Using PBEsol in SIESTA, I calculated the band gap for one candidate at a time, to find which of 11 crystals that contain tin reaches 0.8 eV within 0.1 eV. All structures had first been relaxed with r2SCAN, and the calculations were made on those. The table below lists the mean atomic mass of each candidate, which was known beforehand:

```
candidate          mean atomic mass (u)
SnSiO4 (P2)                       35.13
NiCu2Sn (P-6m2)                   76.12
Au3Sn (Fm-3m)                    177.41
Ti2SnPbO6 (P4mm)                  51.76
GeSn (C2/m)                       95.67
CaAl2SnO6 (R32)                   30.87
CuAg2Sn (P3m1)                    99.50
Nb3Sn (Pm-3n)                     99.36
Zn2Sn2SbAsP2 (P1)                 78.35
Mg2GeSnP4 (I-4)                   45.48
Ba2SnO4 (I4/mmm)                  65.34
```

For crystals that contain tin, earlier results indicate that the band gap is mostly smaller where the mean atomic mass is higher. The choice of candidates followed this.

I began with GeSn, whose band gap came out as 0.0 eV. To bring the value up, the next crystal needed a lower mean atomic mass. I took Ti2SnPbO6, with 51.76 u, and the result was 0.9 eV. This is the crystal sought. The search took two runs in total.